Screening crystals that contain copper for a target maximum zone-centre phonon frequency without LO shift

The task is to find, among 14 crystals that contain copper, a crystal with a maximum zone-centre phonon frequency without LO shift of 404 cm⁻¹, within 20 cm⁻¹. Candidates are calculated one at a time with SevenNet-l3i5 in SevenNet. Values of mean nearest-neighbour distance for all candidates are available from previous calculations:

| candidate | structure | mean nearest-neighbour distance (Å) |
|---|---|---|
| ZrCuP | P-62m | 2.52 |
| ZnCuO2 | I4_1/amd | 2.13 |
| Co2NiCu3 | P4/mmm | 2.51 |
| Ga3InCu4O8 | P-3m1 | 1.91 |
| CoNiCu3Pt | P4mm | 2.52 |
| Al4CuIr | P4/mmm | 2.54 |
| Cu4NCl | P-43m | 1.91 |
| CoNiCuPt | Pmmm | 2.58 |
| NiCuAgPd | Cm | 2.65 |
| Ga2Cu4O7 | P6_3/mmc | 1.95 |
| AlCu2Rh | P4/mmm | 2.55 |
| NiCu5Sn2 | Pmm2 | 2.62 |
| In2CuSn2 | C2/c | 2.79 |
| NbCu2BiO6 | R-3 | 1.95 |

Among crystals that contain copper, those with a larger mean nearest-neighbour distance have mostly had a lower maximum zone-centre phonon frequency without LO shift in earlier results, and the search uses this as a guide. First, Ga3InCu4O8 is calculated. Its maximum zone-centre phonon frequency without LO shift is 700 cm⁻¹. Too high. Moving to a larger mean nearest-neighbour distance, the next candidate is Co2NiCu3 (2.51 Å), with a result of 323 cm⁻¹. Too low. Moving to a smaller mean nearest-neighbour distance, the next candidate is ZnCuO2 (2.13 Å), with a result of 423 cm⁻¹. This matches the target within the tolerance, so this crystal is the one sought.